This section describes a search among 9 crystals of three elements for a formation energy of −1.992 eV/atom (tolerance 0.090 eV/atom). Candidates were calculated sequentially with HSE06 in the unnamed code.

The table below gives the mean nearest-neighbour distance of each candidate, taken from earlier calculations.

```
candidate  structure  mean nearest-neighbour distance (Å)
Ta2GaC           R3m                                 2.33
ScVO4       I4_1/amd                                 1.76
Zr4Si3Ge5         Cm                                 2.63
VPbO2           R-3m                                 2.15
W3MoO12           P4                                 1.80
MnNi4Ge3       Im-3m                                 2.52
CdSnS2        P4/mmm                                 2.81
SrCaO2         P-3m1                                 2.48
CdGeSe2       P4/mmm                                 2.82
```

Earlier results for crystals of three elements show that those with a larger mean nearest-neighbour distance mostly have a higher formation energy, and this trend was used to guide the choice of candidates.

For Ta2GaC, taken first, the result is −0.653 eV/atom.

The value lies above the target. The next candidate, W3MoO12, has a smaller mean nearest-neighbour distance of 1.80 Å and yields −2.047 eV/atom.

This is the crystal sought, identified after two runs.